### Finding a crystal with the wanted elastic constant C12 among crystals that contain mercury

Using MACE-MPA-0+D3(BJ) in MACE, we go through 9 crystals that contain mercury one at a time, looking for an elastic constant C12 of 54.7 GPa within 0.7 GPa.

The table lists the formation energy of each candidate, as known from earlier calculations.

| candidate | structure | formation energy (eV/atom) |
|---|---|---|
| MgBeHg2S4 | P3m1 | −0.650 |
| Zn5HgS6 | P3m1 | −0.741 |
| Zn3Cd2HgS6 | P3m1 | −0.662 |
| Mg2Zn3HgS6 | P3m1 | −0.947 |
| Zn3Hg3Te5Se | P3m1 | −0.234 |
| Mg2Hg4Te3Se3 | P3m1 | −0.416 |
| Zn3Be2HgS6 | P3m1 | −0.768 |
| Cu2HgSiTe4 | I-42m | −0.049 |
| Ag2HgSiTe4 | I-42m | −0.036 |

For crystals that contain mercury, earlier results suggest a simple rule: a higher formation energy mostly means a lower elastic constant C12. We follow it here.

Our first calculation, for MgBeHg2S4, gives 45.8 GPa. Since the result is below the target, we pick Mg2Zn3HgS6, with a lower formation energy of −0.947 eV/atom. Result: 54.7 GPa. This is the crystal we were looking for, found after two runs.